At which pressure does the minimum optical phonon frequency of CoGe (P2_13) come to 162.10 cm⁻¹, within 1.00 cm⁻¹? Calculations with r2SCAN in GPAW are used to answer this. Runs can be performed at 0, 5, 10, 15 and 20 GPa, and at no other setting.

The search starts at 0 GPa, with a result of 145.18 cm⁻¹. The first run used the extreme setting at one end of the available range, and its value was already too low. Only settings on one side of it could therefore raise the value, and the next run used 10 GPa, which gave 157.09 cm⁻¹. Linear estimation from the last two runs places the target near 14.2 GPa. The closest available setting, 15 GPa, gives 162.01 cm⁻¹. This meets the target within the tolerance. In total, three runs were needed.